Suppose we need the band gap of BaSrHf2O6 (P4/mmm) to be 3.331 eV, within 0.020 eV. Calculations with PBEsol in Quantum ESPRESSO 7.5 tell us which shear strain between [001] and [110] achieves this. These calculations start from structures previously relaxed with r2SCAN. Calculations are available only at the following settings: 0, +2.25, +4.5 and +6.75 %.

At +2.25 %, the first run gives 3.595 eV. Being above the target, this result calls for a second run to find the trend. At 0 % we obtain 3.704 eV. The last two runs, joined by a straight line, suggest about +7.7 %. We therefore try +6.75 %, the nearest available setting, which gives 3.332 eV. That is close enough to the target of 3.331 eV, and the search stops.